The task in this entry is to find the biaxial strain in the (001) plane at which the strain normal to the plane of AlH3O3 (P2_12_12_1) comes to 0.20 %, with a tolerance of 0.04 %. I use PBE in VASP. For this question I am restricted to runs at -2, -1, +1 and +2 %.

Beginning with +1 %, I get -0.19 %. The value so far is too low. Since a crystal that is stretched in a plane usually gets thinner across it, I move to -2 %, which gives 0.38 %. From the last two runs, a straight line points to about -1.1 %. At -1 %, the nearest available setting, the result is 0.19 %. With this value inside the tolerance, the search is complete after three runs.